The c-axis lattice thermal conductivity at 300 K should be 74.68 W/(m K), within 1.00 W/(m K). Candidates: 12 crystals of four elements, calculated in turn with PET-OMAD-S in UPET.

The table lists the transverse speed of sound of each candidate, taken from earlier calculations.

```
candidate           transverse speed of sound (km/s)
AlGa3InN5 (R3m)                                3.859
Sc3AlInN5 (R3m)                                4.781
Zn2AlCuS4 (I-42m)                              2.948
Al2Ga4Sb3P3 (P3m1)                             2.572
Sc2GaInN4 (R-3m)                               3.772
MgAl2GeN4 (I-4)                                5.054
Al2InSbAs2 (I-4m2)                             2.514
CdAg2GeSe4 (I-42m)                             1.577
Sc2GaIn2N5 (R-3m)                              3.656
Zn2AlAgSe4 (I-42m)                             2.135
Mg2ZnCd2Te5 (R3m)                              1.619
KLiZnTe2 (I-4m2)                               1.563
```

Among crystals of four elements, a higher transverse speed of sound has mostly gone with a higher c-axis lattice thermal conductivity at 300 K in earlier results. The search uses this to pick candidates. Run 1, Zn2AlAgSe4: 3.57 W/(m K). Below target. Next is MgAl2GeN4, with a higher transverse speed of sound of 5.054 km/s: 74.73 W/(m K). This crystal is the one that was looked for, and the search ends.